Selecting one of the films that contain arsenic by its maximum atomic spin moment

This search goes through 8 films that contain arsenic to find a maximum atomic spin moment of 3.1 μB within 0.1 μB. The calculations use PBE in SIESTA, one candidate at a time. The geometries used here come from an earlier relaxation with PBEsol.

Earlier calculations provide the density of states near the Fermi level for every candidate. The following table collects these values.

```
candidate         crystal structure                     film  DOS within 0.2 eV of the Fermi level (states/eV per atom)
Ba3Mn6As2P4(101)                  –  11 Å, As at the surface                                                        0.7
V3AsP2(10-10)                     –   8 Å, As at the surface                                                        0.8
BaCr2As2(101)                I4/mmm                   11.5 Å                                                        0.7
RbFe2As2(101)                I4/mmm                    3.6 Å                                                        0.7
MnAs(100)                      Pnma                    8.1 Å                                                        0.6
CsFe2SiAs(100)                 I4mm                    5.5 Å                                                        0.4
KFe2As2(101)                 I4/mmm                    7.1 Å                                                        0.8
LiMnAs(100)                  P4/nmm                    7.6 Å                                                        0.5
```

We rely on a trend found in earlier results for films that contain arsenic. A higher density of states near the Fermi level there mostly comes with a smaller maximum atomic spin moment. This trend informs which candidate to try.

Starting with MnAs(100), the result is 3.5 μB.

Since the value is too high, Ba3Mn6As2P4(101) is taken next for its higher density of states near the Fermi level of 0.7 states/eV per atom. The result is 3.1 μB.

This crystal meets the target within the tolerance. The search is complete.